We look for a crystal among 13 nitrogen vacancies in crystals that contain nitrogen with a defect formation energy of 3.996 eV. A result within 0.060 eV counts. Each candidate is calculated on its own with PBEsol in VASP 6.6.1.

The following table gives the maximum shift of a host atom of every candidate, taken from earlier calculations.

```
candidate    crystal structure                                                                              defect  max. shift of a host atom (Å)
Ga3In2N5                    C2                                           N vacancy (site 1 of 3), cell of 29 atoms                           0.30
TaNbN                     P31m                                           N vacancy (site 1 of 2), cell of 26 atoms                           0.02
AlN                   wurtzite                                                         N vacancy, cell of 47 atoms                           0.08
Sc4AlN5                   C2/m                                 N vacancy (next to 1 Al and 5 Sc), cell of 29 atoms                           0.12
TiTaWN3                   P3m1                                  N vacancy (next to 3 Ti and 3 W), cell of 23 atoms                           0.05
Ga4AsN3                  P-43m                                                         N vacancy, cell of 31 atoms                           0.45
Sc2AlInN4                 Pmm2  N vacancy (site 2 of 4), −1.6% biaxial strain in the (001) plane, cell of 31 atoms                           0.27
Ca2BrN                    R-3m                                                         N vacancy, cell of 27 atoms                           0.15
Y2ScAlN4                   R3m                                           N vacancy (next to 6 Y), cell of 31 atoms                           0.06
Al5InN6                     Cm                                           N vacancy (site 3 of 6), cell of 35 atoms                           0.11
ScAlGa3InN6                 R3                                 N vacancy (next to 3 Ga and 1 In), cell of 23 atoms                           0.32
GaInN2                     R3m                                 N vacancy (next to 3 Ga and 1 In), cell of 27 atoms                           0.33
ZrHf3CN3                  Pmm2                                           N vacancy (site 2 of 3), cell of 31 atoms                           0.09
```

Earlier results for nitrogen vacancies in crystals that contain nitrogen show a trend. Those with a larger maximum shift of a host atom mostly have a lower defect formation energy. I used this to choose the next candidate. First we calculate the N vacancy in Sc4AlN5. It gives 3.396 eV. That value is too low. We move to a smaller maximum shift of a host atom and take the N vacancy in TiTaWN3, whose maximum shift of a host atom is 0.05 Å. The result is 3.986 eV. This is within the tolerance of the target. So this is the crystal we were looking for.